Among 15 crystals of space group P4/mmm, the aim is a volume per atom of 49.3 Å³ within 1.0 Å³. Candidates are calculated one after another with MACE-MPA-0 in MACE 0.3.16.

For each candidate, the table gives the known mean atomic mass.

```json
[
  {"candidate": "Y2PBr2Cl", "mean atomic mass (u)": 67.34},
  {"candidate": "Ba2GaSbO6", "mean atomic mass (u)": 56.21},
  {"candidate": "CoNi3Si8", "mean atomic mass (u)": 38.31},
  {"candidate": "Nb2CoCu", "mean atomic mass (u)": 77.07},
  {"candidate": "LiMg6CrO8", "mean atomic mass (u)": 20.80},
  {"candidate": "Ba2LaTaO6", "mean atomic mass (u)": 69.05},
  {"candidate": "Ta3Cr5", "mean atomic mass (u)": 100.35},
  {"candidate": "SrSn2PbO6", "mean atomic mass (u)": 62.82},
  {"candidate": "Co2Cu2N", "mean atomic mass (u)": 51.79},
  {"candidate": "Mn3GaCo4", "mean atomic mass (u)": 58.78},
  {"candidate": "Sc2PCl3", "mean atomic mass (u)": 37.87},
  {"candidate": "ZnGa2GeO6", "mean atomic mass (u)": 37.34},
  {"candidate": "RbKCl2", "mean atomic mass (u)": 48.87},
  {"candidate": "LaTi2AuO6", "mean atomic mass (u)": 52.76},
  {"candidate": "CsPbI2Br", "mean atomic mass (u)": 134.76}
]
```

Earlier results for crystals of space group P4/mmm show that those with a higher mean atomic mass mostly also have a larger volume per atom. This guides the choice of candidates.

Starting with RbKCl2, the calculation gives 35.1 Å³.

This is too low, so a crystal with a higher mean atomic mass comes next: Nb2CoCu, whose mean atomic mass is 77.07 u. It gives 14.8 Å³.

Contrary to the rule of thumb, the result for Nb2CoCu is further from the target. The mean atomic mass alone does not settle the matter, and the search proceeds. For CsPbI2Br, chosen for its higher mean atomic mass of 134.76 u after a result that was too low, the calculation gives 49.6 Å³.

Since the result falls within the tolerance of the target, this crystal is the answer and the search ends.